Effect of share of Cd replaced by Mg on the lattice parameter a of ZnCdSe2 (P3m1)

This section determines, by PBE calculations in VASP, the share of Cd replaced by Mg for which the lattice parameter a of ZnCdSe2 (P3m1) is 4.1515 Å, within 0.0020 Å. Results may be obtained at 0, 25, 50, 75 and 100 %, but not at intermediate or other settings.

At 100 %, the first run yields 4.1467 Å.
The value from the first run was too low, and that run already used an extreme setting. So the search can only go one way. 75 % comes next and gives 4.1590 Å.
For 100 % the result was 4.1467 Å, the closest obtained to the target of 4.1515 Å. It nevertheless lies outside the tolerance, as does the result for the other neighbouring setting, and no setting between 75 % and 100 % is available. Linear interpolation between them gives about 90 %.